Among 11 crystals that contain silicon, a crystal with a maximum zone-centre phonon frequency without LO shift of 395 cm⁻¹, within 20 cm⁻¹, is sought. Candidates are calculated one after another with PBEsol, using VASP. For each candidate, the mean nearest-neighbour distance has already been calculated. The values are as follows.

| candidate | structure | mean nearest-neighbour distance (Å) |
|---|---|---|
| BeSiAs2 | I-42d | 2.27 |
| PdIrSi2 | Pmm2 | 2.44 |
| Pt2SiGe | P4mm | 2.48 |
| ZrSi2N3 | P-3m1 | 2.00 |
| Si2SnC3 | Cmc2_1 | 1.93 |
| Si3SnO8 | R3m | 1.63 |
| Co4Si3Ge | R3 | 2.31 |
| Ti3MoSi4 | Pmmm | 2.56 |
| Cr3Si | Fm-3m | 2.44 |
| HfSi2GeO8 | Cmm2 | 1.82 |
| SiSn3O8 | R-3 | 1.91 |

Earlier results show a trend for crystals that contain silicon: those with a larger mean nearest-neighbour distance mostly have a lower maximum zone-centre phonon frequency without LO shift. Candidates are chosen with this in mind. The first calculation concerns Si3SnO8. Its maximum zone-centre phonon frequency without LO shift comes out at 1210 cm⁻¹. The result lies above the target. Moving to a larger mean nearest-neighbour distance, the next candidate is Ti3MoSi4 (2.56 Å), which gives 408 cm⁻¹. This satisfies the tolerance, so the crystal is the one sought. The search required two runs in total.